## Searching crystals that contain indium for a wanted formation energy

Question: which of the 12 crystals that contain indium reaches a formation energy of −0.29 eV/atom, within 0.07 eV/atom? It is answered by calculating one candidate at a time with PBE in SIESTA 5.4.2. Earlier calculations give the following values of mean nearest-neighbour distance for the candidates.

| candidate | mean nearest-neighbour distance (Å) |
|---|---|
| In4Sb2AsP (Pm) | 2.69 |
| In2GeSnO7 (Cm) | 1.94 |
| Ga3InO6 (R3) | 1.99 |
| In5As2P3 (I-4m2) | 2.62 |
| InCdAg2 (Pmm2) | 2.99 |
| InCuAg2 (Pmm2) | 2.85 |
| BaSr3In4O10 (P1) | 2.21 |
| InAgAu2 (Pmm2) | 2.91 |
| GaIn10Sn (C2) | 3.30 |
| AlIn5N6 (Cm) | 2.10 |
| AlGaInN3 (P2_1) | 1.97 |
| In3Ni2Cu2Sn (Pmm2) | 2.62 |

For crystals that contain indium, earlier results suggest that a larger mean nearest-neighbour distance mostly comes with a higher formation energy. The candidates are picked with this in mind.

For InAgAu2, the first candidate, the calculation gives −0.12 eV/atom. That is too high, so a crystal with a smaller mean nearest-neighbour distance comes next: InCuAg2, with a mean nearest-neighbour distance of 2.85 Å. It gives 0.03 eV/atom. The result for InCuAg2 moved away from the target, against the rule of thumb, so mean nearest-neighbour distance is not all that counts. The search continues. Since the value is too high, the search moves to a smaller mean nearest-neighbour distance. The choice is In4Sb2AsP (2.69 Å), which gives −0.16 eV/atom. Above the target: a smaller mean nearest-neighbour distance is needed, and In5As2P3, at 2.62 Å, gives −0.24 eV/atom. That matches the target of −0.29 eV/atom, and the search stops after four runs.